Selection of a crystal from films that contain selenium by its ionisation energy

Which of 12 films that contain selenium has an ionisation energy of 6.0 eV, within 0.1 eV? This was determined by calculating the ionisation energy of one candidate at a time in VASP 6.6.1 with MS2. All structures were relaxed with PBEsol before these calculations were carried out.

Values of band gap known from earlier calculations are listed below for each candidate:

```
candidate	crystal structure	film	band gap (eV)
SnPb5Se6(010)	C2/m	12.9 Å	0.64
Zr3Se2O4(100)	–	8 Å, Se at the surface	2.12
Pb5SeS4(11-20)	R-3m	8.4 Å	1.39
Ba2PbSe3(001)	–	9 Å, Ba at the surface	1.38
InCuSe2(110)	I-42d	6.1 Å	0.70
Bi2Se3(100)	Pnma	11.7 Å	1.14
Sr2PbSe3(001)	–	9 Å, Sr at the surface	1.35
BaTiSe3(11-20)	P3m1	9.0 Å	0.99
Cd3Te2Se(110)	–	14 Å, Se at the surface	1.29
CdSe(10-10)	–	11 Å, Se at the surface	1.45
Si5Se2O8(001)	–	9 Å, Se at the surface	2.82
TeSe(100)	C2	22.3 Å	0.42
```

Earlier results for films that contain selenium indicate that those with a larger band gap mostly have a higher ionisation energy, and the choice was guided by this. The search begins with Si5Se2O8(001). Its ionisation energy comes out as 6.7 eV. Too high a value is obtained, so the search moves to a smaller band gap. Zr3Se2O4(100), at 2.12 eV, gives 6.7 eV. The value is too high. A candidate with a smaller band gap, Ba2PbSe3(001) at 1.38 eV, was calculated next and yields 3.7 eV. Too low a value is obtained, so the search moves to a larger band gap. CdSe(10-10), at 1.45 eV, gives 5.8 eV. No crystal meeting the criterion was identified in four runs. The required band gap is estimated to lie between 1.45 eV and 2.12 eV, judging from the results obtained and the rule followed in the search. None of the candidates not yet computed has a value in that range. The best result was recorded for CdSe(10-10): 5.8 eV.